We search 10 films with (110) faces for one with a minimum direct gap of 0.533 eV. A deviation of up to 0.100 eV is accepted. Each candidate is calculated in turn with LDA in the unnamed plane-wave code. Earlier calculations give the mean nearest-neighbour distance of each candidate. The table lists them.

```
candidate,crystal structure,film,mean nearest-neighbour distance (Å)
MgV2O6(110),C2/m,12.7 Å,1.727
BN(110),zinc blende,7.6 Å,1.499
TiO2(110),C2/m,10.6 Å,1.811
InSb(110),–,"14 Å, Sb at the surface",2.783
CaF2(110),fluorite,3.8 Å,2.176
Ga2SbAs(110),–,"9 Å, As at the surface",2.495
PbTe(110),rock salt,9.0 Å,3.011
AlN(110),zinc blende,18.5 Å,1.856
AlAgTe2(110),I-42d,11.0 Å,2.601
In3Sb2As(110),–,"14 Å, As at the surface",2.710
```

Among films with (110) faces, a larger mean nearest-neighbour distance mostly goes with a smaller minimum direct gap. Earlier results show this. We use it to choose the next candidate.

The search begins with TiO2(110), which gives 2.857 eV.

Since the result is too high, the next candidate has a larger mean nearest-neighbour distance. It is Ga2SbAs(110), whose mean nearest-neighbour distance is 2.495 Å. The calculation gives 0.663 eV.

The last two results define a straight line. That line reaches the target at a mean nearest-neighbour distance of about 2.536 Å. Of the candidates left, AlAgTe2(110) is nearest (2.601 Å). It yields 1.490 eV.

The result for AlAgTe2(110) is further from the target than before. This runs against the rule of thumb. Other factors besides the mean nearest-neighbour distance play a part. The search continues. Since the result is too high, the next candidate has a larger mean nearest-neighbour distance. It is InSb(110), whose mean nearest-neighbour distance is 2.783 Å. The calculation gives 0.500 eV.

The value meets the target of 0.533 eV. The search ends with this crystal.